# Searching among crystals of three elements for a given formation energy

Worked exercise: from a list of 10 crystals of three elements, identify one with a formation energy of -0.82 eV/atom, give or take 0.03 eV/atom. The calculations use PBEsol in VASP 6.6.1 and are done one by one.

The table below gives the mean nearest-neighbour distance of each candidate, taken from earlier calculations.

```
candidate            mean nearest-neighbour distance (Å)
MgHg3O4 (P3m1)                                      2.10
Al4NiAg3 (R3)                                       2.54
CdSO4 (Pmn2_1)                                      1.61
Sb4Te5Se (C2/m)                                     3.00
RuWN2 (R-3m)                                        2.14
TiTa2B6 (R-3m)                                      1.97
VAlSe4 (I-4)                                        2.30
YbAl2Sb2 (P-3m1)                                    2.84
VAlSe3 (R32)                                        2.52
Zn2SeS (I2_12_12_1)                                 2.35
```

We are guided by earlier results for crystals of three elements: within this group, a larger mean nearest-neighbour distance mostly goes with a higher formation energy.

For the first candidate, Al4NiAg3, we obtain a formation energy of -0.17 eV/atom.

The result is above the target. The next candidate should have a smaller mean nearest-neighbour distance, and TiTa2B6, at 1.97 Å, gives -0.88 eV/atom.

A straight line through the last two results puts the target at a mean nearest-neighbour distance of about 2.02 Å. Of the candidates left, MgHg3O4 (2.10 Å) comes nearest, and it gives -0.81 eV/atom.

With this result we have found the crystal sought, and the search ends.